# Finding the biaxial strain in the (001) plane at which VW (Cmmm) reaches a set volume per atom

We look for the biaxial strain in the (001) plane that brings the volume per atom of VW (Cmmm) to 14.057 Å³, within 0.030 Å³, calculating each setting with PBEsol in Quantum ESPRESSO 7.5. Only the settings -2, -1, 0, +1 and +2 % are available, so the search is limited to these values.

We start at 0 % and get 14.322 Å³.

Our value is too high, and stretching a crystal usually gives it more volume. The search therefore moves to -2 %, where we get 14.066 Å³.

With 14.066 Å³ at -2 %, the target is met. In total we needed two runs.